At which biaxial strain in the (11-20) plane does the minimum direct gap of AlN (wurtzite) reach 4.185 eV, within 0.020 eV? Calculations with PBE+D3 in SIESTA 5.4.2 are used to answer this. Calculations are available at 0, +0.8, +1.6 and +2.4 % and at no other settings.

The first run, at 0 %, gives 4.253 eV. The first run was placed at one end of the range of settings, and its result came out too high. Only settings on one side are left to try, so the search moves to +1.6 %, which gives 4.093 eV. A linear estimate from the last two results puts the target near +0.68 %. The closest setting that can be used is +0.8 %, where the result is 4.178 eV. With this result inside the tolerance, the search stops here, having taken three runs.